Finding the share of Al replaced by Ga that gives a target longitudinal speed of sound for AlN (wurtzite)

Calculations with MACE-MPA-0 in MACE were used to find the share of Al replaced by Ga at which the longitudinal speed of sound of AlN (wurtzite) is 10.063 km/s, within 0.200 km/s. Only 0, 33.3, 66.7, 83.3 and 100 % can be run, and nothing in between.

First run, at 83.3 %: 7.312 km/s. That is too low, and one run does not show which direction helps, so I ran 100 % as well: 6.994 km/s. Reversing direction to 33.3 % gives 8.723 km/s. Not far enough yet, so further along at 0 %. Result: 10.002 km/s. This is on target: 10.002 km/s at 0 %. Total: four runs.

Each run mentioned above is listed below, in the order it was performed.

```
share replaced (%)  longitudinal speed of sound (km/s)
83.3                                             7.312
100                                              6.994
33.3                                             8.723
0                                               10.002
```